### Biaxial strain in the (110) plane needed for a given volume per atom in BAs (zinc blende)

At which biaxial strain in the (110) plane does BAs (zinc blende) reach a volume per atom of 13.43 Å³, within 0.05 Å³? Runs with PBEsol in GPAW 26.7.0 answer this. The grid of settings is fixed at -1.2, 0, +1.2 and +2.4 %, so every run has to use one of these.

The starting run, at 0 %, yields 13.60 Å³. As stretching a crystal usually gives it more volume, a value that is too high calls for a step toward -1.2 %. That run gives 13.33 Å³. Result of the search: no setting fits. The neighbours -1.2 % and 0 % bracket 13.43 Å³, but both lie outside the tolerance. Closest is -1.2 % with 13.33 Å³. A straight line through both results crosses 13.43 Å³ at roughly -0.8 %.